Target: effective hole mass of 0.262 mₑ (tolerance 0.040 mₑ). Candidates: 14 crystals that contain antimony. Method: PBEsol, VASP, one candidate per run.

The minimum direct gap of each candidate is known from earlier calculations:

```
candidate,minimum direct gap (eV)
GeSb2O6 (P-31m),1.9
LiSbTeO (R3m),1.5
AlGa2Sb3 (Imm2),0.4
CsRbAgSbCl6 (F-43m),2.3
Al3GaSb3P (Cm),0.4
Hf2Sb2O7 (Fd-3m),2.2
Al2In2Sb3As (Pmm2),0.3
PbSbAsO6 (P-31c),2.4
Ag3SbO3 (R3c),1.9
Al4Sb3As (Cm),0.8
K2LiSbI6 (Fm-3m),2.1
Al3SbAs2 (I-4m2),1.1
LiSbSe2 (R-3m),0.5
Al4Sb2AsP (I-42m),0.6
```

Trend used for selection, valid for crystals that contain antimony: a larger minimum direct gap usually goes with a larger effective hole mass, according to earlier results. First calculated: AlGa2Sb3, with an effective hole mass of 0.071 mₑ. Too low. Next candidate with a larger minimum direct gap: Al4Sb3As (0.8 eV), result 0.186 mₑ. A straight line through the last two results puts the target at a minimum direct gap of about 1.1 eV. Of the candidates left, Al3SbAs2 comes nearest, at 1.1 eV, and it gives 0.204 mₑ. Linear estimate from the last two results: minimum direct gap ≈ 2.1 eV. Nearest remaining candidate: K2LiSbI6 (2.1 eV), result 0.729 mₑ. The value is too high. LiSbTeO, whose minimum direct gap is smaller at 1.5 eV, is calculated next and gives 0.241 mₑ. This crystal is the one that was looked for.